To pin down the biaxial strain in its plane at which In2GeTe4 (single layer) had a work function of 5.430 eV, within 0.005 eV, a series of LDA runs was made in VASP. Before these calculations, the crystal structures had been relaxed with r2SCAN. Only a fixed set of settings was available for the simulations: -1.5, -0.75, 0, +0.75 and +1.5 %.

At −0.75 %, the starting point, the result was 5.361 eV.

The value was below the target, but one run gave no direction, so the next was made at +0.75 %, giving 5.412 eV.

Drawing a straight line through the two latest results suggested about +1.28 %. The nearest setting, +1.5 %, gave 5.430 eV.

The value was within the tolerance of the target, which ended the search after three runs.

For reference, the runs appear below in the sequence in which they were performed.

| strain (%) | work function (eV) |
|---|---|
| −0.75 | 5.361 |
| 0.75 | 5.412 |
| 1.5 | 5.430 |